## Crystals that contain arsenic screened by minimum direct gap

We look for a minimum direct gap of 0.6 eV, within 0.1 eV, among 14 crystals that contain arsenic. The minimum direct gap is calculated with HSE06 in VASP 6.6.1, one candidate at a time. The structures used here come from an earlier relaxation with r2SCAN.

Here is the mean atomic mass of each candidate. These values are already known.

| candidate | mean atomic mass (u) |
|---|---|
| AlGa2InAs4 (P-4m2) | 72.6 |
| Ga2AgAsSe2 (I-4m2) | 80.0 |
| Li7NbAs4 (C2/c) | 36.8 |
| KAs4IO6 (P6/mmm) | 46.8 |
| In5Sb2As3 (I-4m2) | 104.2 |
| Al5B2As7 (R3m) | 48.6 |
| Al2In3As3P2 (R3m) | 68.5 |
| GaInAsP (Cm) | 72.6 |
| B3Sb2As (P3m1) | 58.5 |
| AlGa2As2P (Imm2) | 57.9 |
| Zn2SiSnAs4 (I-4) | 72.2 |
| Al5Sb2As3 (Imm2) | 60.3 |
| In4Cu2AsPSe4 (C222) | 84.0 |
| Al5BAs6 (P3m1) | 49.6 |

Among crystals that contain arsenic, a higher mean atomic mass mostly goes with a smaller minimum direct gap, according to earlier results. That helps us pick the next candidate. We begin with AlGa2InAs4 and get 1.3 eV. Too high. The next candidate should have a higher mean atomic mass. We choose Ga2AgAsSe2, whose mean atomic mass is 80.0 u, and get 0.9 eV. The linear estimate from the last two results is a mean atomic mass of about 85.6 u. In4Cu2AsPSe4, at 84.0 u, is the nearest one left. Its result is 0.6 eV. This is the crystal we were looking for.